Tuning the maximum atomic spin moment of MnCo (CsCl type) by thickness of a film with (110) faces

This search concerned the thickness of a film with (110) faces needed for MnCo (CsCl type) to reach a maximum atomic spin moment of 3.19 μB, within 0.01 μB. The maximum atomic spin moment was calculated with PBEsol, using VASP 6.6.1. Runs were possible at 4, 6, 7.9 and 9.9 Å and at no intermediate or further settings.

The first value obtained, at 7.9 Å, was 3.21 μB. The value lay above the target, but one run did not indicate the direction of change. A second run at 4 Å gave 2.96 μB.

Since the target fell between the values at 4 Å and 7.9 Å, 6 Å was chosen next. It gave 3.19 μB. This was within the tolerance, and the search ended there.